**Searching crystals that contain zinc for a target minimum direct gap**

The task is to find, among 11 crystals that contain zinc, the one with a minimum direct gap of 4.83 eV within 0.10 eV. Calculations with HSEsol in VASP treat the candidates one by one. The crystal structures come from an earlier relaxation with a different method, r2SCAN.

Each candidate comes with a known mean atomic mass, given below.

```
candidate          mean atomic mass (u)
ZnSnO3 (R-3)                       46.4
LaZnAuSb2 (P3m1)                  129.0
MgZn4O5 (I-4m2)                    36.6
Zn3Cd2Se2S3 (R3m)                  67.5
MgZnO2 (I4_1/amd)                  30.4
ZnIn2SnN4 (Pm)                     58.7
Zn3CdSe2S2 (P3m1)                  66.3
MgZn5Te5S (P3m1)                   85.1
ZnAlSbS (R3m)                      61.5
Zn3CdHgS5 (R3m)                    66.9
CaZnBiF (P4/nmm)                   83.4
```

Among crystals that contain zinc, a higher mean atomic mass mostly goes with a smaller minimum direct gap, according to earlier results. The search uses this to choose candidates. Starting with MgZn5Te5S, the search obtains 1.44 eV. The value is too low, so MgZnO2, with a lower mean atomic mass of 30.4 u, comes next and gives 4.77 eV. This crystal meets the target of 4.83 eV, so no further candidate follows.